# Matching a set mean nearest-neighbour distance within a group of crystals of space group P6_3/mmc

Which of 13 crystals of space group P6_3/mmc has a mean nearest-neighbour distance of 2.65 Å, within 0.04 Å? We calculate the mean nearest-neighbour distance for one candidate at a time. Each run uses PBEsol in Quantum ESPRESSO. Each candidate comes with a known mean atomic mass. Here are the values.

| candidate | mean atomic mass (u) |
|---|---|
| MgVN2 | 25.8 |
| CsF | 76.0 |
| V2InC | 57.2 |
| CsHgSb | 151.8 |
| ZrInNi2 | 80.9 |
| BaNbS3 | 65.3 |
| BaH2 | 46.4 |
| CoCN2 | 24.7 |
| MnSbO3 | 44.9 |
| AgB | 59.3 |
| ScMn2 | 51.6 |
| YN | 51.5 |
| YRu2 | 97.0 |

The choice is guided by earlier results for crystals of space group P6_3/mmc. In those, the mean atomic mass and the mean nearest-neighbour distance mostly increase together. A higher mean atomic mass therefore points to a larger mean nearest-neighbour distance.

First comes MgVN2. The calculated mean nearest-neighbour distance is 2.06 Å. The last result is too low. We therefore try BaNbS3, whose mean atomic mass of 65.3 u is higher. This gives 2.66 Å. This crystal meets the tolerance. The search ends after two runs.